For Ga2AsP (Cm) I looked for the strain along [100] under uniaxial stress that gives a mean nearest-neighbour distance of 2.401 Å, accepting a deviation of up to 0.001 Å. The calculations were done with WC in SIESTA 5.4.2. For this check, calculations are possible at -1.5, 0, +1.5 and +3 % only, and I cannot add intermediate settings.

A first calculation at 0 % yields 2.396 Å. It is known that stretching a crystal usually moves its atoms apart. The value I have is too low, so I stepped to +1.5 % on the appropriate side and obtained 2.400 Å. The run at +1.5 % gives 2.400 Å and meets the target. In total I needed two runs.